Minimum direct gap of crystals that contain nitrogen: selection of a candidate

This section searches 13 crystals that contain nitrogen for a minimum direct gap of 6.767 eV, with a tolerance of 0.200 eV. The minimum direct gap of each candidate is computed in turn with GPAW at the PBE0@PBE level. The calculations used crystal structures relaxed with PBEsol. The table lists the mean atomic mass of the candidates, which is already available.

| candidate | structure | mean atomic mass (u) |
|---|---|---|
| NaCNO | R3m | 16 |
| YNbSN2 | P-6m2 | 48 |
| Hf2N2O | Cm | 80 |
| LuAlN2 | P4/mmm | 57 |
| GaAlN2 | I4_1/amd | 31 |
| ZrHfW2N4O4 | Cm | 63 |
| AlB2N3 | Cmc2_1 | 15 |
| La8Se3N4O3 | Pm | 81 |
| SiGeN2O | Cc | 29 |
| Al2GaN3 | P3m1 | 28 |
| Si3N4 | P6_3/m | 20 |
| Sn3N4 | I-43d | 59 |
| Al2GaN3 | Cmc2_1 | 28 |

The choice was guided by earlier results for crystals that contain nitrogen, in which a higher mean atomic mass mostly comes with a smaller minimum direct gap.

1. La8Se3N4O3 is calculated first. Its minimum direct gap is 3.110 eV.
2. The result is too low, so a crystal with a lower mean atomic mass is chosen next: SiGeN2O, with 29 u. It gives 6.178 eV.
3. A straight line through the last two results puts the target at a mean atomic mass of about 19 u. Of the candidates left, Si3N4 comes nearest, with 20 u, and it gives 6.744 eV.

With this result the search is complete: this crystal is the one required.